## Finding the biaxial strain in the (001) plane that gives GeSnSeS (P2_1/m) a target density

This search asks at which biaxial strain in the (001) plane the density of GeSnSeS (P2_1/m) reaches 5.061 g/cm³, within 0.020 g/cm³. rev-vdW-DF2 calculations in CP2K answer it. The data set contains runs at -2, -1, 0, +1 and +2 % only.

The first run, at 0 %, gives 4.978 g/cm³.

The current value is too low, and stretching a crystal usually lowers its density. The search therefore continues with -1 %, where it finds 5.057 g/cm³. This value falls within the tolerance of the target, so the search ends here after two runs.